Screening crystals that contain aluminium for a chosen band gap

Which of 16 crystals that contain aluminium has a band gap of 1.5 eV, within 0.2 eV? To answer this, the band gap was calculated one candidate at a time using PBE in VASP. The following table summarises the mean nearest-neighbour distance of each candidate as known from earlier calculations.

<table>
<tr><th>candidate</th><th>structure</th><th>mean nearest-neighbour distance (Å)</th></tr>
<tr><td>Al8CoNi7</td><td>Pmmm</td><td>2.4973</td></tr>
<tr><td>AlIn2SbAs2</td><td>P3m1</td><td>2.6175</td></tr>
<tr><td>Al2RuBiO6</td><td>R3</td><td>1.9515</td></tr>
<tr><td>ScAl2InN4</td><td>R-3m</td><td>2.1411</td></tr>
<tr><td>Al2SiO5</td><td>Cmcm</td><td>1.7927</td></tr>
<tr><td>TiAl2</td><td>Fddd</td><td>2.7365</td></tr>
<tr><td>Sc2AlGa2N5</td><td>I4mm</td><td>2.0691</td></tr>
<tr><td>AlNO4</td><td>I-4</td><td>1.4510</td></tr>
<tr><td>Al3In2B3N8</td><td>Pm</td><td>1.7071</td></tr>
<tr><td>TaAl3</td><td>I4/mmm</td><td>2.7284</td></tr>
<tr><td>Al4In</td><td>R-3m</td><td>2.8595</td></tr>
<tr><td>Al3InO6</td><td>Pm</td><td>1.8473</td></tr>
<tr><td>Al3InBP5</td><td>Cm</td><td>2.2453</td></tr>
<tr><td>Al2CuPt</td><td>P4/mmm</td><td>2.6313</td></tr>
<tr><td>ScAl5WO12</td><td>P1</td><td>1.8895</td></tr>
<tr><td>Sc2AlGaN4</td><td>R3m</td><td>2.1597</td></tr>
</table>

Since earlier results for crystals that contain aluminium show that a larger mean nearest-neighbour distance generally comes with a smaller band gap, this was used as a guide in the search.

The first candidate is Sc2AlGa2N5, whose band gap comes out as 0.4 eV. Because the last result is too low, Al3InO6 was taken next, as its mean nearest-neighbour distance of 1.8473 Å is smaller, and the calculation gives 1.6 eV. This meets the target of 1.5 eV within the tolerance, so the search ends with this crystal after two runs.